Solution: choosing the biaxial strain in the (0001) plane that gives ZnS (P6_3mc) its wanted mean nearest-neighbour distance

For ZnS (P6_3mc), find the biaxial strain in the (0001) plane at which the mean nearest-neighbour distance comes to 2.3215 Å within 0.0030 Å. Each run is a calculation with PET-OMat-S in UPET. Runs can be done only at -4.5, -3, -1.5 and 0 %.

The first run, at 0 %, gives 2.3586 Å.

Here the value is too high. It is known that stretching a crystal usually moves its atoms apart, so -3 % is chosen next. The run gives 2.3215 Å.

Here the result meets the target of 2.3215 Å within the tolerance, and the search is finished.